## Setting the lattice parameter b of GaIn3Sb4 (Amm2) by variation of share of Sb replaced by P

At which share of Sb replaced by P does the lattice parameter b of GaIn3Sb4 (Amm2) reach 8.1988 Å, within 0.0500 Å? This is determined by calculations with PBEsol in VASP. No settings other than 0, 25, 50, 75 and 100 % can be run.

A first run at 75 % gives 8.3677 Å.

This is too high. The direction is not known from one run, so a second run is made at 50 %. It gives 8.6549 Å.

A straight line through the last two runs reaches the target at about 90 %. The nearest available setting, 100 %, gives 8.1653 Å.

The result lies within the tolerance of the target, so the search was ended after three runs.

A record of all runs, in chronological order, is given below.

| share replaced (%) | b (Å) |
|---|---|
| 75 | 8.3677 |
| 50 | 8.6549 |
| 100 | 8.1653 |